**Controlling the band gap of HfS3 (single layer) with the biaxial strain in its plane**

Using VASP 6.6.1 with PBEsol, we search for the biaxial strain in its plane at which the band gap of HfS3 (single layer) equals 1.133 eV to within 0.010 eV. For this question, results are available only for 0, +0.8, +1.6 and +2.4 %.

A first run at +0.8 % gives a value of 1.040 eV. We are too low so far, but one point alone does not show the direction. A run at +1.6 % gives 1.106 eV. That step helped, though not enough, so we continue to +2.4 %. The result there is 1.137 eV. Since this falls within the tolerance, the search ends after three runs. By interpolation between the runs, the exact value 1.133 eV corresponds to about +2.297 %.